Searching crystals of space group I4mm for a wanted density

Goal: among 11 crystals of space group I4mm, one with a density of 4.490 g/cm³, within 0.100 g/cm³. I run PBE in VASP on the candidates one after the other.

Known beforehand for all candidates: the mean atomic mass, as follows.

| candidate | mean atomic mass (u) |
|---|---|
| Pb5Te2SeS2 | 143 |
| YTlPdO4 | 66 |
| NaYZn6P5 | 51 |
| KLiTa2Al2Bi2O12 | 54 |
| TiCoNiSi6 | 37 |
| BaCu2PCl | 66 |
| CeNi2SiGe | 72 |
| Sr4Pd8BiSbAs4P2 | 95 |
| SrZnSi3 | 47 |
| SrLuGaO4 | 57 |
| BaNi2GeSn | 89 |

Previous results for crystals of space group I4mm link a higher mean atomic mass with a higher density in most cases, and I choose the next candidate with that in mind.

Candidate 1 is KLiTa2Al2Bi2O12. Result: 7.278 g/cm³. The result is above the target, so I picked TiCoNiSi6, with a lower mean atomic mass of 37 u. Result: 4.319 g/cm³. A straight line through the last two results puts the target at a mean atomic mass of about 38 u. Among those left, SrZnSi3 comes nearest (47 u), and it gives 4.012 g/cm³. I expected SrZnSi3 to come closer, but it moved away. The mean atomic mass does not tell the whole story. To bring the value up I chose NaYZn6P5, whose mean atomic mass of 51 u is higher. Its result is 4.488 g/cm³. That matches 4.490 g/cm³ within tolerance, so I have my crystal.